Elastic constant C12 across crystals of space group P4/mmm that contain bismuth: looking for a match

Target: an elastic constant C12 of 21.97 GPa, within 1.00 GPa, among 11 crystals of space group P4/mmm that contain bismuth. Calculations are PET-OMat-S in UPET, one candidate per run.

From earlier calculations I already have the formation energy of each candidate:

| candidate | formation energy (eV/atom) |
|---|---|
| LiPd2Bi | -0.3298 |
| NaLaBiI | -1.0568 |
| LiCo4Bi2P | -0.0624 |
| CaPbBi2 | -0.3647 |
| SrHfBi2Sb4 | -0.1833 |
| YPbBi2 | -0.3388 |
| MgCuBiBr | -0.1285 |
| BaPd2Bi2 | -0.4889 |
| SrHfBiSb5 | -0.1762 |
| SrHfBi6 | -0.1134 |
| Mg4PbBi2P2 | -0.1738 |

Earlier results for crystals of space group P4/mmm that contain bismuth show that those with a higher formation energy mostly have a higher elastic constant C12. I use this to choose the next candidate. I started with SrHfBiSb5 and got 53.99 GPa. Too high. I moved to BaPd2Bi2, whose formation energy is lower (-0.4889 eV/atom), and got 21.82 GPa. This is within tolerance, so the search ends here after two runs.